**Finding the biaxial strain in the (001) plane at which Ni3Cu2AgSn2 (Pmm2) reaches a target volume per atom**

Calculations with PET-OMat-S in UPET 0.3.1 were used to determine the biaxial strain in the (001) plane at which Ni3Cu2AgSn2 (Pmm2) attains a volume per atom of 14.494 Å³, within 0.020 Å³. Within this study, runs can be made at 0, +1.2, +2.4 and +3.6 % and at no other setting.

We started at +3.6 %, which gives 14.767 Å³. At this stage the result was too high. It is known that stretching a crystal usually gives it more volume, so +2.4 % was chosen next, giving 14.623 Å³. The linear estimate from the last two runs is about +1.3 %. Choosing the nearest setting, +1.2 %, gives 14.503 Å³. Since this result is within the tolerance, no further runs were needed. In total, the search took three runs.